## A crystal with a chosen minimum direct gap among crystals that contain aluminium

I looked for a crystal with a minimum direct gap of 1.06 eV, within 0.10 eV, among 11 crystals that contain aluminium, working through them one at a time with AM05 in VASP. The crystal structures themselves had been relaxed beforehand with PBEsol. For every candidate the mean atomic mass was already available, as the table below shows.

| candidate | mean atomic mass (u) |
|---|---|
| ScAlO3 (R3c) | 23.99 |
| Ba2Al2HgO6 (R-3m) | 56.84 |
| ScAl3Ga2N6 (Cm) | 29.12 |
| LaYAl2O6 (I-42m) | 37.78 |
| YAlO3 (P6_3/mmc) | 32.78 |
| ScAl2GaN4 (P3m1) | 28.08 |
| Al2GaN3 (P6_3mc) | 27.62 |
| ScAlInN3 (P3m1) | 38.13 |
| YAlO3 (cubic perovskite) | 32.78 |
| Al2Cu2Te3S (C2) | 74.49 |
| AlInO3 (R3c) | 37.96 |

For crystals that contain aluminium, earlier results show the mean atomic mass and minimum direct gap mostly move in opposite directions: where the mean atomic mass is higher, the minimum direct gap is mostly smaller. That guided the choice.

I started with ScAl2GaN4, whose minimum direct gap came out at 2.97 eV.

Since the result was above the target, I moved to Ba2Al2HgO6, with a higher mean atomic mass of 56.84 u, and got 1.01 eV.

That matches 1.06 eV, so this crystal is the one the search was after.